## A crystal with a given minimum direct gap among crystals of space group Pmn2_1

Task: find which of 11 crystals of space group Pmn2_1 has a minimum direct gap of 2.246 eV within 0.090 eV, calculating the minimum direct gap with PBE0@PBE in GPAW for one candidate at a time. The geometries come from an earlier relaxation with r2SCAN. The mean atomic mass, already known, is listed for each candidate:

```
candidate  mean atomic mass (u)
InHO2                        37
Ag3PS4                       60
Cd2TeSe                     108
ZnAg2SnS4                    66
ZnCdTe2                     108
TaNbO5                       51
AlSbAs2                      75
WSnO5                        55
GaAlAs2                      62
AlInAs2                      73
Ga2SeS                       63
```

Guide: for crystals of space group Pmn2_1, earlier results show a smaller minimum direct gap mostly where the mean atomic mass is higher.

InHO2 comes first and yields 4.210 eV. To come down, the search turns to a higher mean atomic mass: AlSbAs2 (mean atomic mass 75 u) yields 2.123 eV. A linear estimate places the target near a mean atomic mass of 73 u. Of the remaining candidates, AlInAs2 (73 u) is closest and yields 2.050 eV. The result for AlInAs2 moved away from the target, against the rule of thumb, so mean atomic mass is not all that counts. The search continues. Since the result was too low, the next candidate was chosen with a lower mean atomic mass. This was ZnAg2SnS4 (66 u), which gave 2.199 eV. This matches 2.246 eV within the tolerance, so this crystal is the one looked for.